Task: find the biaxial strain in the (001) plane at which Gd2Sn2O7 (Fd-3m) has a mean nearest-neighbour distance of 2.116 Å, give or take 0.002 Å. Each run uses PBE in VASP. Calculations can be run at -4.5, -3, -1.5 and 0 %, and at no other setting.

To begin, we take 0 %. This yields 2.142 Å. The result so far is too high. Physics gives a guide here: stretching a crystal usually moves its atoms apart. Following it, we choose -3 % and obtain 2.115 Å. The result falls within the tolerance. No further runs are needed.